### Adjusting share of Pb replaced by Al to bring Pb (fcc) to a target volume per atom

I search for the share of Pb replaced by Al that gives Pb (fcc) a volume per atom of 16.25 Å³ (tolerance 0.70 Å³), calculating with PBEsol in VASP 6.6.1. I can only run the calculations at 0, 25, 50, 75 and 100 %.

I start at 50 %, which gives 24.13 Å³. Too high. With a single run I cannot tell the direction, so I make a second run at 75 %, which gives 20.68 Å³. The value moved toward the target without reaching it, so I continue to 100 % and get 16.25 Å³. Close enough to 16.25 Å³. I stop the search after three runs.